The strain along [100] under uniaxial stress at which the lattice thermal conductivity at 300 K of Al2GaN3 (I4/mmm) reaches 25.00 W/(m K), within 0.40 W/(m K), is sought here by calculations with PBEsol in Quantum ESPRESSO 7.5. The settings considered here are restricted to 0, +1, +2 and +3 %.

An initial run is made at +2 % and results in 22.69 W/(m K). This value is too low, and a single run does not show in which direction to proceed, so a second run is made at +1 %. It gives 24.99 W/(m K). This lies within the tolerance, and the search was concluded after two runs.